### Search over thickness of a film with (11-20) faces for the target work function of TaWN2 (P3m1)

For TaWN2 (P3m1), we vary the thickness of a film with (11-20) faces and calculate the work function with PBEsol in CP2K until it meets 3.522 eV, within 0.030 eV. A relaxation with LDA precedes these calculations and supplies the crystal structures. The available runs cover 4.5, 6, 7.5 and 9 Å and no other settings.

The first run, at 9 Å, gives 4.234 eV. The first run uses a setting at the end of the available range and gives a value that is too high. Only settings on one side remain, so the next run uses 7.5 Å, which gives 3.919 eV. The direction is right, the step too small. A run further on, at 6 Å, yields 3.878 eV. We keep the direction and extend the step to 4.5 Å. The result is 3.543 eV. This value falls within the tolerance, and the search concludes.